Matching a desired density within crystals of two elements

From a pool of 11 crystals of two elements, one candidate at a time is calculated with AM05 in SIESTA, with the goal of finding a density of 5.314 g/cm³ to within 0.200 g/cm³.

The table below lists the previously known mean atomic mass of each candidate.

```
candidate     structure  mean atomic mass (u)
CdTe           wurtzite                 120.0
SrF2           fluorite                  41.9
Al2Pt      antifluorite                  83.0
PtS            P4_2/mmc                 113.6
WO3              P4/ncc                  58.0
CdO            wurtzite                  64.2
PbBr2            rutile                 122.3
SiC            wurtzite                  20.0
W5Te8              C2/m                 149.2
BaO           rock salt                  76.7
ScCu               Cmcm                  54.3
```

The choice of candidates is guided by the observation, from earlier results for crystals of two elements, that a higher mean atomic mass tends to coincide with a higher density. The first candidate, SiC, gives a density of 3.181 g/cm³. Since the result lies below the target, the next candidate should have a higher mean atomic mass. The choice is WO3 (58.0 u), giving 7.072 g/cm³. A straight line through the last two results places the target at a mean atomic mass of about 40.8 u. Of the remaining candidates, SrF2 (41.9 u) comes closest and gives 4.263 g/cm³. The last two results, joined by a straight line, point to a mean atomic mass of about 47.9 u. Among the candidates left, ScCu is nearest, with 54.3 u, and gives 5.333 g/cm³. Agreement with 5.314 g/cm³ is achieved within the tolerance, identifying this crystal as the one sought.